# Finding a crystal of chosen effective electron mass among crystals of four elements

Calculations with PBE in Quantum ESPRESSO 7.5 are run on one candidate at a time to find which of 11 crystals of four elements has an effective electron mass of 0.69 mₑ, within 0.02 mₑ. The band gap of each candidate, from earlier calculations, is listed below.

| candidate | structure | band gap (eV) |
|---|---|---|
| Al2Ga5InN8 | Cm | 1.633 |
| ZrTiGe2O6 | Fm-3m | 1.641 |
| Mg3ZnTe3Se | R3m | 1.691 |
| Na3TaH6O7 | R3 | 4.342 |
| Cd10TeSe8S | C222 | 0.473 |
| NaLi7B4O10 | P1 | 4.491 |
| Li2Zn2AsP | R3m | 0.918 |
| YScAl2O6 | P4/mmm | 1.834 |
| KMg4AsO3 | P-6m2 | 1.274 |
| ZrHf2MoO8 | Amm2 | 0.782 |
| Li2Cu2SnS4 | I-42m | 0.356 |

In crystals of four elements, as earlier results show, a larger effective electron mass mostly accompanies a larger band gap. The search uses this as a guide.

First comes Li2Cu2SnS4. Its effective electron mass is 0.12 mₑ.

As the value is below the target, Mg3ZnTe3Se is chosen next for its larger band gap of 1.691 eV. It yields 0.15 mₑ.

Too low, so the search moves to a larger band gap and takes Na3TaH6O7, with 4.342 eV. The result is 0.55 mₑ.

That is too low. The next candidate has a larger band gap: NaLi7B4O10 (4.491 eV), which gives 0.69 mₑ.

Target met: NaLi7B4O10 gives 0.69 mₑ, after four runs in all.